# Volume per atom of La2AlRuO6 (I4/m) as a function of biaxial strain in the (001) plane

The target is a volume per atom of 12.09 Å³ ± 0.01 Å³ for La2AlRuO6 (I4/m). The required biaxial strain in the (001) plane is found from SevenNet-0 runs in SevenNet 0.13.0. The accessible settings are restricted to -1, -0.5, 0, +0.5 and +1 %.

The first run, at +0.5 %, gives 12.03 Å³. The result so far is too low. Given that stretching a crystal usually gives it more volume, +1 % is run next and yields 12.09 Å³. This meets the target of 12.09 Å³ within tolerance, ending the search after two runs.